# The volume per atom of PbSe (rock salt) as a function of strain along [111] under uniaxial stress

Calculations with N12 in VASP serve to find the strain along [111] under uniaxial stress that brings the volume per atom of PbSe (rock salt) to 28.762 Å³, to within 0.020 Å³. Calculations are available only at -3.6, -2.4, -1.2 and 0 %, so the answer must be chosen from these settings.

In the first run, at 0 %, the value obtained is 28.991 Å³. The value so far is too high. Since stretching a crystal usually gives it more volume, the next run uses -2.4 %, which gives 28.767 Å³. This agrees with the target of 28.762 Å³ within the tolerance, so the search ends after two runs.